We searched for the pressure that brought the lattice parameter b of W2Si3Ge (Imma) to 9.1938 Å, to within 0.0050 Å, using PET-OMat-S calculations in UPET 0.3.1. Only a fixed set of settings was available for the simulations: 0, 1.5, 3 and 6 GPa.

At 0 GPa, the starting point, the result was 9.2165 Å.

The value so far was too high. Since pressure usually shortens the lattice parameters, the next run used 1.5 GPa, which gave 9.1920 Å.

This result fell within the tolerance, so no further runs were needed. In all, the search took two runs.